At which biaxial strain in the (001) plane does the volume per atom of Sc3P2 (P4/m) come to 19.11 Å³, within 0.02 Å³? We answer this with PBE calculations in VASP. Runs are available at -1.5, -1, -0.5 and 0 % and at no other setting.

The search begins at −1.5 %, which gives 18.86 Å³. It is known that stretching a crystal usually gives it more volume. As the present result is too low, the search continues with −1 % and finds 18.98 Å³. The linear estimate from the last two runs points to about −0.46 %, so we run at −0.5 %, the closest available setting. It yields 19.10 Å³. The value is close enough to the target, so the search concludes after three runs.